At which strain along [1-100] under uniaxial stress does the mean nearest-neighbour distance of MnRhGe (P-62m) come to 2.4805 Å, within 0.0010 Å? We answer this with PBEsol calculations in GPAW 26.7.0. Runs are available at -3, -2, -1 and 0 % and at no other setting.

The search begins at 0 %, which gives 2.5057 Å.

The value so far is too high. Since stretching a crystal usually moves its atoms apart, the search moves to −1 %, which gives 2.4975 Å.

The linear estimate from the last two runs points to about −3.1 %, so we run at −3 %, the closest available setting. It yields 2.4804 Å.

The result lies within the tolerance, which ends the search after three runs.